The search looks for the biaxial strain in the (001) plane that brings the refractive index of PbTiO3 (P4mm) to 2.62 within 0.01, using PBEsol calculations in Quantum ESPRESSO 7.5. Only the settings -3.6, -2.4, -1.2 and 0 % are available for runs.

The first run, at 0 %, gives 2.67. The first run was made at an end of the range, and its value exceeds the target. This leaves settings on one side only, and −1.2 %, run next, gives 2.62. The result lies within the tolerance of the target, and the search stops after two runs.